The task is to find, among 15 films with (100) faces, a crystal with an ionisation energy of 6.51 eV, within 0.20 eV. Candidates are calculated one after another with HSE06@PBE in GPAW. The crystal structures had been relaxed with PBEsol before these calculations.

The following table gives the band gap of the candidates, as obtained in earlier calculations.

| candidate | crystal structure | film | band gap (eV) |
|---|---|---|---|
| TaNO(100) | C2/m | 6.2 Å | 3.83 |
| PdF4(100) | I4_1md | 6.6 Å | 1.32 |
| AlGa2As3(100) | Imm2 | 10.1 Å | 1.41 |
| AlGaAg2As2I2(100) | C2 | 6.1 Å | 1.80 |
| BaZrS3(100) | Pnma | 10.6 Å | 2.11 |
| Si3Ge(100) | Pmn2_1 | 7.8 Å, H-capped | 1.84 |
| Zn2CdSeS2(100) | Imm2 | 5.9 Å | 2.92 |
| YTaO4(100) | P2_1 | 10.2 Å | 4.85 |
| ZrHfO4(100) | I-4m2 | 6.0 Å | 5.62 |
| In2O3(100) | Pbcn | 16.0 Å | 2.18 |
| ZnCdHgTe3(100) | Imm2 | 9.0 Å | 1.82 |
| MgZn2S3(100) | I-4m2 | 7.7 Å | 3.86 |
| Mg3H2Cl4(100) | I4/mmm | 10.9 Å | 5.38 |
| SnSiO4(100) | P-42_1m | 6.7 Å | 3.65 |
| Ga2SeS(100) | Pmn2_1 | 5.6 Å | 0.98 |

Earlier results for films with (100) faces show that those with a larger band gap mostly have a higher ionisation energy. This guides the choice of the next candidate. The search opens with TaNO(100). Its ionisation energy is 8.14 eV. The result exceeds the target. The next candidate therefore has a smaller band gap: In2O3(100) (2.18 eV), which gives 6.94 eV. The last two results indicate, by a linear estimate, a band gap of roughly 1.59 eV. Among those left, AlGa2As3(100) with 1.41 eV is nearest, and its result is 5.44 eV. According to a straight line through the last two points, the target lies at a band gap of about 1.96 eV. The remaining candidate closest to this is Si3Ge(100) (1.84 eV), giving 5.01 eV. For Si3Ge(100), the value moved away from the target, contrary to the rule of thumb. Evidently the band gap does not decide the outcome alone, and the search goes on. Since the value lies below the target, BaZrS3(100) follows, with its larger band gap of 2.11 eV. It yields 6.42 eV. This agrees with the target of 6.51 eV within the tolerance, which identifies the crystal sought after five runs.